# Tuning the mean nearest-neighbour distance of Al4CuRh (Cmmm) by pressure

The question is at which pressure the mean nearest-neighbour distance of Al4CuRh (Cmmm) reaches 2.46 Å, within 0.01 Å. We answer it with r2SCAN calculations in VASP. Keep in mind that the calculations are available at 0, 5, 10 and 15 GPa and at no other settings.

At 0 GPa, the result is 2.52 Å. The current value is too high, and pressure usually brings the atoms closer together. This points to 5 GPa as the next setting. The run gives 2.49 Å.

A straight line through the last two runs reaches the target at about 10.0 GPa. The nearest available setting is 10 GPa, which gives 2.46 Å. This is acceptably close to the target of 2.46 Å, so the search is complete.